For AlAs (zinc blende), the volume per atom is to reach 23.30 Å³, within 0.04 Å³. The biaxial strain in the (001) plane needed for this is found with PBE calculations in Quantum ESPRESSO. The calculations cover only the settings -3, -2, -1 and 0 %.

The search starts at -3 %. This gives 22.78 Å³. The next run uses -1 % and gives 23.31 Å³. This choice follows from the last result, which was too low, and from the fact that stretching a crystal usually gives it more volume. The result is close enough to the target. The search took two runs. Interpolation between the runs puts the exact value of 23.30 Å³ at about -1.04 %.